The question addressed here was at which thickness of a film with (010) faces the minimum direct gap of GaInAsP (Pm) would equal 1.599 eV to within 0.003 eV. It was answered with HSE06@PBE calculations in GPAW. These calculations were performed on structures previously relaxed with PBEsol. The grid of settings comprised 6.1, 10.2, 14.2 and 18.3 Å only.

The initial setting was 6.1 Å, giving 1.090 eV. Since the result from the extreme setting used first was too low, all remaining candidates lay on one side of it. The run with 14.2 Å followed and yielded 1.601 eV. The result met the target of 1.599 eV within the tolerance, so no further runs were made.